### HfMoN2 (P-3m1) and the biaxial strain in the (11-20) plane needed for a target strain normal to the plane

To find where the strain normal to the plane of HfMoN2 (P-3m1) comes to 1.556 %, within 0.100 %, we vary the biaxial strain in the (11-20) plane and calculate each setting with PBE in VASP 6.6.1. We can compute the crystal only at -2, -1, +1 and +2 %.

We start at +1 % and obtain -0.673 %.

The value so far is too low. Since a crystal that is stretched in a plane usually gets thinner across it, the next run moves to -2 %, which gives 1.522 %.

The value falls inside the tolerance around the target, which ends the search after two runs.